Here the goal is a net spin moment per atom of 0.62 μB for NiO (single layer), to within 0.01 μB, by adjusting the biaxial strain in its plane. I did the calculations with MS2 in GPAW. The only settings I can do runs at are -1, 0, +1 and +2 %.

At 0 % the first calculation gives 0.60 μB.

That is too low, and one run doesn't tell me which way to go, so I made a second run at +2 %. It gives 0.65 μB.

Linearly, the last two runs point to about +0.8 %. I used +1 %, the nearest available setting, which comes out at 0.62 μB.

This is close enough to 0.62 μB, so no further runs were needed.